Using PBEsol in GPAW, I searched for the share of Ta replaced by Nb at which TaVC2 (P-6) has a lattice parameter c of 5.791 Å, to within 0.001 Å. The available runs cover 0, 33.3, 66.7 and 100 % and nothing in between.

At 33.3 % the result is 5.796 Å. The result lies above the target. I do not yet know which way to go, so I try 66.7 %, which gives 5.791 Å. That is within the tolerance, so I ended the search here after two runs.